### Tuning the lattice parameter a of Ti3VO8 (C2/m) by share of Ti replaced by Hf

The aim is to find the share of Ti replaced by Hf at which Ti3VO8 (C2/m) has a lattice parameter a of 9.279 Å to within 0.020 Å. Each run is a PBEsol calculation in the unnamed code. No settings other than 0, 33.3, 66.7 and 100 % can be run.

At 66.7 %, the first calculation yields 9.313 Å. The value is above the target. To see the direction of change, the next run is at 100 %, which gives 9.452 Å. Since the value moved away from the target, the search turns to the other side, at 33.3 %, which gives 9.232 Å. No available setting reaches the target of 9.279 Å within the tolerance. The target lies between the results at the neighbouring settings 33.3 % and 66.7 %, but neither is close enough. The closest is 66.7 %, with 9.313 Å. A straight line between the two results reaches 9.279 Å at about 53 %.

Table of all runs in chronological order:

| share replaced (%) | a (Å) |
|---|---|
| 66.7 | 9.313 |
| 100 | 9.452 |
| 33.3 | 9.232 |